Which of 11 crystals that contain nickel has a Fermi velocity of 4.288 ×10⁵ m/s, within 0.200 ×10⁵ m/s? The Fermi velocity is calculated for one candidate at a time, with PBE in Quantum ESPRESSO. Earlier calculations provide the volume per atom. The table shows it for each candidate.

```
candidate   structure  volume per atom (Å³)
NiSi         P6_3/mmc                  15.5
NiCu             Cmmm                  11.4
FeCo2Ni          R-3m                  11.1
MnNi2          I4/mmm                  11.8
MnNi2Sn       Heusler                  13.9
Al2Ni            Immm                  13.5
ZrNi        CsCl type                  16.6
NiW3       Cu3Au type                  14.8
FeCoNi2          Cmmm                  11.1
TaNi2          I4/mmm                  13.3
Zn2NiCu        P4/mmm                  12.5
```

For crystals that contain nickel, those with a larger volume per atom mostly have a higher Fermi velocity. This guides the choice.

1. The first candidate is MnNi2Sn. Its Fermi velocity comes out as 4.557 ×10⁵ m/s.
2. That is too high. So a crystal with a smaller volume per atom is next: Al2Ni, with 13.5 Å³. It gives 7.791 ×10⁵ m/s.
3. The rule of thumb did not hold for Al2Ni. Its result moved away from the target. The volume per atom is not all that counts. The search goes on. Being above the target, this result points to a crystal with a smaller volume per atom. FeCo2Ni, whose volume per atom is 11.1 Å³, gives 2.624 ×10⁵ m/s.
4. A straight line through the last two results puts the target at a volume per atom of about 11.9 Å³. Of those left, MnNi2 comes nearest, with 11.8 Å³. It gives 2.951 ×10⁵ m/s.
5. Too low. Next is TaNi2, whose volume per atom is larger (13.3 Å³). The result is 4.139 ×10⁵ m/s.

The result meets 4.288 ×10⁵ m/s. This is the crystal we sought, found after five runs.